### Tuning the mean nearest-neighbour distance of Sc4AlInFe2 (Pmmm) through the biaxial strain in the (010) plane

Which biaxial strain in the (010) plane brings the mean nearest-neighbour distance of Sc4AlInFe2 (Pmmm) to 2.7649 Å, give or take 0.0030 Å? Runs with MACE-MPA-0 in MACE 0.3.16 settle it. The available runs cover -2.4, -1.2, 0, +1.2 and +2.4 % and nothing in between.

The search opens at 0 %, where the result is 2.7896 Å. It is known that stretching a crystal usually moves its atoms apart. With the current value too high, the search moves to -2.4 % and obtains 2.7665 Å. With the target reached within the tolerance, no further runs are needed. In total the search took two runs.